Searching crystals that contain oxygen for a wanted band gap

This search covers 16 crystals that contain oxygen. The target is a band gap of 4.86 eV, within 0.20 eV. We run evGW0@r2SCAN in VASP for one candidate at a time. We did not relax the structures with the same method. The relaxation was done before, with PBEsol. The table below lists the known mean atomic mass of each candidate.

\begin{tabular}{lr}
\hline
candidate & mean atomic mass (u) \\
\hline
Li3Al2GaO6 (C2/m) & 20.04 \\
Al2O3 (R-3c) & 20.39 \\
LaSO (Cmce) & 62.32 \\
Na2GaH4ClO4 (P4/nmm) & 18.27 \\
SrMnSeO6 (P312) & 35.28 \\
Na2ScH4ClO4 (P4/nmm) & 16.20 \\
Ca3ZrTi2O9 (P-3m1) & 30.08 \\
MgZnAl2Ga2O8 (Imm2) & 29.36 \\
SbO2 (C2/c) & 51.25 \\
Li4SnO4 (Cmcm) & 23.39 \\
Al2O3 (I4/mmm) & 20.39 \\
ZrWMoO8 (Cm) & 45.36 \\
Zr2N2O (I4/mmm) & 45.29 \\
ZrW2O8 (C2/m) & 53.35 \\
BiO2 (C2/c) & 80.33 \\
MgAlGaO4 (Imma) & 26.43 \\
\hline
\end{tabular}

This rule holds for crystals that contain oxygen in earlier results: if the mean atomic mass is higher, the band gap is mostly smaller. It guides the search.

Candidate 1 is LaSO. We get a band gap of 3.28 eV. This falls short. We try ZrWMoO8, with a lower mean atomic mass of 45.36 u. It gives 4.95 eV. This value is close enough to 4.86 eV. We have found our crystal.